Tuning the lattice parameter c of La2ScAlO6 (P4/mmm) by pressure

The workflow varies the pressure for La2ScAlO6 (P4/mmm). It stops when the calculated lattice parameter c is within 0.005 Å of 7.666 Å. All runs use r2SCAN in VASP. The available settings are limited to 0, 2, 4 and 8 GPa.

A first calculation is made at 0 GPa. It returns 7.762 Å.

The value so far is too high. Since pressure usually shortens the lattice parameters, the next setting is taken from the side this points to. That setting is 2 GPa. It gives 7.736 Å.

Fitting a straight line to the last two runs gives an estimate of 7.4 GPa. The run is made at 8 GPa, the nearest available setting. The result is 7.665 Å.

This value lies within the tolerance. The search is complete after three runs.